### Searching crystals with the zinc-blende structure for a given minimum direct gap

Exercise: which of 9 crystals with the zinc-blende structure has a minimum direct gap of 4.67 eV, within 0.20 eV? The minimum direct gap is calculated with LDA in Elk, one candidate at a time. All crystal structures had first been relaxed with r2SCAN.

For each candidate, the mean atomic mass is given:

```
candidate,mean atomic mass (u)
ZnSe,72.18
BN,12.41
GaAs,72.32
ZnTe,96.49
CuBr,71.72
CdSe,95.69
MgSe,51.64
CdS,72.23
CdTe,120.00
```

For crystals with the zinc-blende structure, earlier results show that those with a higher mean atomic mass mostly have a smaller minimum direct gap, so the choice follows mean atomic mass.

Calculating ZnTe first yields a minimum direct gap of 0.99 eV. Too low, so the next pick has a lower mean atomic mass: MgSe, 51.64 u, giving 2.40 eV. To bring the value up, we choose a lower mean atomic mass. BN has 12.41 u and gives 8.71 eV. After three runs, the search for 4.67 eV stops without a match. The results and the search rule require a mean atomic mass between 12.41 u and 51.64 u, and none of the remaining candidates lies in that interval. The nearest value found was 2.40 eV, for MgSe.